Calculations with EAM in LAMMPS are used to find, among 8 films that contain aluminium, a crystal whose surface energy equals 0.747 J/m² to within 0.020 J/m². Only one candidate is calculated at a time.

Values of mean nearest-neighbour distance from earlier calculations are given below for all candidates.

| candidate | crystal structure | film | mean nearest-neighbour distance (Å) |
|---|---|---|---|
| MgAl2(100) | Cmcm | 8.3 Å | 2.8737 |
| AlPb(100) | C2/m | 10.6 Å | 2.9606 |
| TiAl2Cu(100) | Imm2 | 5.5 Å | 2.6752 |
| AlFe2Co3(110) | P4/mmm | 6.1 Å | 2.4383 |
| TiAl(11-20) | WC type | 5.7 Å | 2.7394 |
| Al4Ag(100) | C2/m | 12.3 Å | 2.7863 |
| AlAu4(10-11) | R-3m | 10.3 Å | 2.7685 |
| Al5Ni(100) | Cmmm | 7.8 Å | 2.5993 |

The choice of the next candidate was guided by earlier results for films that contain aluminium, according to which the surface energy mostly falls as the mean nearest-neighbour distance rises.

The search is started with AlPb(100), which gives 0.497 J/m². With the result below the target, MgAl2(100) is selected next for its smaller mean nearest-neighbour distance of 2.8737 Å. This yields 0.748 J/m². This crystal is thus the one sought, and no further candidates were calculated. In total, two runs were made.